## Tuning the minimum direct gap of CaTiO3 (cubic perovskite) by biaxial strain in the (001) plane

The question here is at which biaxial strain in the (001) plane the minimum direct gap of CaTiO3 (cubic perovskite) comes within 0.01 eV of 3.83 eV. I answered it with HSEsol calculations in the unnamed code. For the structures I relied on a prior relaxation with PBE. The answer has to come from runs at -1, 0, +1 and +2 %, as I cannot run at any other setting.

The first run, at 0 %, gives 3.81 eV.

This is below the target. To learn which way to go, I made a second run at -1 % and obtained 3.83 eV. This is within the tolerance, so I ended the search here.